Volume per atom of MgCd2AsP (P3m1) as a function of strain along [11-20] under uniaxial stress

Goal: find the strain along [11-20] under uniaxial stress at which the volume per atom of MgCd2AsP (P3m1) reaches 22.448 Å³, within 0.010 Å³. Calculations with MACE-MPA-0 in MACE are used to answer this. Runs can be done at 0, +1.2, +2.4 and +3.6 % only.

The search starts at 0 %, which gives 22.169 Å³.

Current result is too low, and stretching a crystal usually gives it more volume. That points to +1.2 %, which comes out at 22.225 Å³.

Not far enough yet. Continuing to +3.6 % yields 22.449 Å³.

This meets the tolerance. Search finished.

An exact 22.448 Å³ would lie at roughly +3.59 %, by interpolation between the runs.